Which of 13 crystals of space group C2/m has a minimum direct gap of 0.30 eV, within 0.07 eV? Calculations with r2SCAN+rVV10 in VASP answer this, one candidate at a time. Before these calculations were made, the structures had been relaxed with a different method, PBE+D3(BJ). For guidance we have the mean atomic mass of each candidate, which is known in advance and given in the following table.

```
candidate    mean atomic mass (u)
GaAuCl4                     68.08
ZrSn3S8                     58.65
Hf2SnS6                     74.23
Sb2As2Te3S3                 87.23
Mg2BrCl3                    39.14
InAuCl4                     75.60
HfSnSe4                    102.18
Sc2Sb2Te3S3                 81.24
ZrPtS4                      69.09
AlAuCl4                     60.96
TiPtS4                      61.86
SiSn3S8                     53.39
HfSn2Se6                    98.86
```

Earlier results for crystals of space group C2/m show that those with a higher mean atomic mass mostly have a smaller minimum direct gap. This guides the choice among the candidates.

A first calculation, for AlAuCl4, gives 2.20 eV. This is too high, so a crystal with a higher mean atomic mass comes next: Sb2As2Te3S3, whose mean atomic mass is 87.23 u. It gives 0.30 eV. That agrees with 0.30 eV within the tolerance, so this crystal is the one we were looking for.